Calculations with MACE-MPA-0 in MACE are used to locate the share of Al replaced by In at which AlFeCo2 (Heusler) has a bulk modulus of 183 GPa, within 2 GPa. Calculations are available only at 0, 33.3, 66.7 and 100 %.

A first calculation at 100 % yields 170 GPa.

A value that is too low at the extreme setting of the range leaves only one direction open. The search continued with 33.3 % and obtained 202 GPa.

From a linear estimate through the last two points, the target lies at about 73 %. The next run therefore uses 66.7 % and gives 184 GPa.

This meets the target 183 GPa within the tolerance, and no further run is needed.